The task is to find which of 14 crystals of space group P-3m1 has a Fermi velocity of 3.828 ×10⁵ m/s, within 0.400 ×10⁵ m/s. We calculate the Fermi velocity one candidate at a time with LDA in GPAW. A prior PBEsol relaxation fixes the structures used here.

We have the mean atomic mass for all candidates in advance, as listed here.

```
candidate  mean atomic mass (u)
AgAu2                    167.27
Pd2Pt                    135.97
Fe2N                      41.90
NiPd                      82.56
CuPtSn2                  124.01
ZrWN2                     75.77
CuAuSn2                  124.48
Fe2Pt                    102.26
Cu2Pt                    107.39
CoNiS2                    45.44
CoCuSn2                   89.97
Ni2Pt                    104.16
FePd                      81.13
ZrMoN2                    53.80
```

For crystals of space group P-3m1, earlier results link a higher mean atomic mass to a higher Fermi velocity in most cases, and the search follows this trend.

The first candidate is CuAuSn2, with a Fermi velocity of 11.346 ×10⁵ m/s.

Above target. Next comes ZrMoN2, with a lower mean atomic mass (53.80 u), and the result is 3.612 ×10⁵ m/s.

This crystal satisfies the target of 3.828 ×10⁵ m/s within the tolerance, and the search closes after two runs.